**Tuning the uniaxial stress of Si (diamond) by strain along [110] under uniaxial stress**

For Si (diamond), we need the strain along [110] under uniaxial stress at which its uniaxial stress comes to 1.8 GPa within 0.2 GPa. We find it with PBE runs in GPAW. Runs can only be done at -1.5, -0.75, +0.75 and +1.5 %.

At +1.5 %, the first result is 2.3 GPa. Next comes −0.75 %, chosen because more stretching needs more tensile stress and the value so far is too high. This run gives −1.2 GPa. Next comes +0.75 %, between −0.75 % and +1.5 %, where the target lies. It gives 1.2 GPa. The search ends without a match. Between the neighbouring settings +0.75 % and +1.5 % the results bracket 1.8 GPa, but both miss the tolerance. +1.5 % comes closest at 2.3 GPa. Interpolating linearly, the target would be reached at about +1.16 %.